### Pressure needed for a given volume per atom in Mg3ZnO4 (Pm-3m)

At what pressure does the volume per atom of Mg3ZnO4 (Pm-3m) come to 8.57 Å³, within a tolerance of 0.04 Å³? Calculations with PBEsol in the unnamed plane-wave code are used to find out. For this question the available runs cover 0, 5, 10, 15 and 20 GPa only.

The first run, at 0 GPa, gives 9.45 Å³. The value so far is too high, and since pressure lowers the volume per atom, the next setting to try is 10 GPa, which gives 8.95 Å³. The direction is right but the distance too short. At 15 GPa, further along, the value comes out at 8.75 Å³. Taking a straight line through the previous two runs, the target falls at about 19.5 GPa, and the closest setting that can be used, 20 GPa, produces 8.57 Å³. The value is close enough to the target of 8.57 Å³, which ends the search after four runs.